# A hunt through crystals with the Heusler structure that contain tin for a given lattice parameter a

Among 13 crystals with the Heusler structure that contain tin, we search for one with a lattice parameter a of 5.892 Å, within 0.030 Å, calculating each candidate in turn with PBEsol in GPAW. For each candidate, the table lists the mean atomic mass, which is known beforehand.

```
candidate,mean atomic mass (u)
Ni2CuSn,75
LiPdSn2,88
NiAg2Sn,98
TiNi2Sn,71
CuRh2Sn,97
In2NiSn,102
CuPd2Sn,99
Ni2PtSn,108
NiCu2Sn,76
LiNi2Sn,61
CuAu2Sn,144
Ag2AuSn,133
NiAu2Sn,143
```

In earlier results for crystals with the Heusler structure that contain tin, candidates whose mean atomic mass is higher mostly have a lattice parameter a that is larger. This guides which one the search tries. For CuPd2Sn, the first candidate, the calculation returns 6.233 Å. Too high. We turn to TiNi2Sn, whose mean atomic mass is lower at 71 u, and obtain 6.036 Å. To bring the value down, we try LiNi2Sn, with a mean atomic mass of 61 u, which is lower. It returns 5.922 Å. This crystal fits the target, and the search finishes after three runs.